This section traces a search for the pressure at which the volume per atom of TiO2 (P6_3/mmc) equals 23.71 Å³, within 0.08 Å³, based on PBEsol+U calculations performed in SIESTA 5.4.2. It should be kept in mind that the calculations were restricted to 0, 2, 4, 6 and 8 GPa.

Starting at 0 GPa, the result is 24.85 Å³.

The current value is too high, and the physics offers a clear guide here: pressure lowers the volume per atom. Following this, the search turns to 2 GPa, where the value is 24.34 Å³.

A linear estimate from the last two results places the target near 4.5 GPa. We therefore run at 4 GPa, the closest available setting, and obtain 23.87 Å³.

The value approached the target but did not reach it. Moving on to 8 GPa, the result is 23.05 Å³.

Since the results at 4 GPa and 8 GPa bracket the target, we try 6 GPa, which lies between them, and obtain 23.45 Å³.

It is not possible to reach 23.71 Å³ within the tolerance with the available settings. The two neighbouring settings 4 GPa and 6 GPa give results on either side of it, the closer being 4 GPa at 23.87 Å³. Taking a straight line between them, the target would correspond to about 4.8 GPa.

Taken together, the runs described above are shown in the table that follows, in the order they were completed.

```
pressure (GPa)	volume per atom (Å³)
0	24.85
2	24.34
4	23.87
8	23.05
6	23.45
```